## Setting the biaxial strain in the (001) plane to obtain a target volume per atom for FeNiPdPt (Cmmm)

We want to know the biaxial strain in the (001) plane for which the volume per atom of FeNiPdPt (Cmmm) comes to 13.64 Å³ within 0.02 Å³. Calculations with PET-OMat-S, carried out in UPET, will tell us. Only -0.75, 0, +0.75 and +1.5 % are available as settings for the runs, and any answer must be chosen from among them.

We begin with a run at -0.75 %, which gives 13.51 Å³. Our current result is too low, and we know that stretching a crystal usually gives it more volume. This tells us which side of the range to search, and the next run, with +0.75 %, gives 13.76 Å³. A straight line through the last two runs reaches the target at about +0.03 %. The nearest available setting is 0 %, and it gives 13.63 Å³. Since the value now falls within the tolerance, no further runs are needed, and the search finishes after three runs.